Identification of a crystal with a target minimum direct gap among crystals that contain aluminium

For a set of 13 crystals that contain aluminium, a candidate with a minimum direct gap of 0.4 eV, within 0.1 eV, was sought. The calculations were performed with CP2K and PBE, one candidate at a time. The crystal structures had been relaxed beforehand with PBEsol. The mean atomic mass of each candidate, which is already known, is listed in the following table.

| candidate | structure | mean atomic mass (u) |
|---|---|---|
| NaAlTe2 | I4/mcm | 76 |
| ScAlO3 | C2/m | 24 |
| HfAl2PbO6 | P4/mmm | 54 |
| AlGa4N5 | I-4 | 38 |
| Al3GaO6 | Cm | 25 |
| BaAlSiH | P3m1 | 48 |
| LuZr2AlO7 | Imma | 45 |
| ScZn2Al3O8 | R-3m | 27 |
| HfAl2PbO6 | R32 | 54 |
| Al3Ga2InN6 | Cm | 35 |
| AlGa2Sb3 | I-4m2 | 89 |
| AlGaIn2O6 | P-6m2 | 42 |
| Sc5AlN6 | Cm | 28 |

Among crystals that contain aluminium, a higher mean atomic mass has been found in earlier results to go mostly with a smaller minimum direct gap, and the selection was guided accordingly.

Initially, ScZn2Al3O8 was calculated, and its minimum direct gap was found to be 3.7 eV.

This result is too high, so a crystal with a higher mean atomic mass was chosen next: NaAlTe2, whose mean atomic mass is 76 u. It gave 1.3 eV.

Since the value exceeded the target, AlGa2Sb3, with a higher mean atomic mass of 89 u, was calculated next, yielding 0.5 eV.

This crystal is therefore the one that was sought, and the search was ended.